**Tuning the minimum direct gap of ScAlN2 (R-3m) through the shear strain between [0001] and [11-20]**

To find where the minimum direct gap of ScAlN2 (R-3m) equals 2.425 eV within 0.005 eV, we vary the shear strain between [0001] and [11-20] and calculate each setting with LDA in VASP. A relaxation with PBEsol provides the crystal structures used here. We compute this quantity only at 0, +1.12, +2.25 and +3.38 %.

The search begins at 0 %, which yields 2.458 eV.

The search starts at one end of the range, where the value turns out too high. The remaining settings all lie on one side, and the run with +2.25 % returns 2.390 eV.

From a linear estimate, the target lies at about +1.1 %. The nearest setting we can use is +1.12 %, and it yields 2.425 eV.

This result lies within the tolerance, and the search ends.